For Al5Ga2InSb2As6 (Pm), the density depends on strain along [010] under uniaxial stress. The aim is a value of 4.479 g/cm³, within 0.004 g/cm³. The calculations are done with PBEsol in GPAW 26.7.0. The settings at which a calculation may be performed are restricted to -2, -1, 0, +1 and +2 %.

Start at 0 %. The result is 4.499 g/cm³. So far the result was too high. It is known that stretching a crystal usually lowers its density. That pointed to +1 % as the next setting. The run gave 4.477 g/cm³. The target is 4.479 g/cm³, and this is within the tolerance. We stop here.